### Finding the share of Ge replaced by Si that sets the density of GeC (rock salt)

The target is a density of 5.3 g/cm³ for GeC (rock salt), within 0.1 g/cm³. The setting to vary is the share of Ge replaced by Si. Each run uses MACE-MPA-0 in MACE. The available settings are 0, 25, 50, 75 and 100 %, and no others.

First run: 25 %. Result: 5.9 g/cm³. Too high, and one run gives no direction. A second run follows at 50 %. It gives 5.3 g/cm³. This meets the target 5.3 g/cm³. No further runs are needed.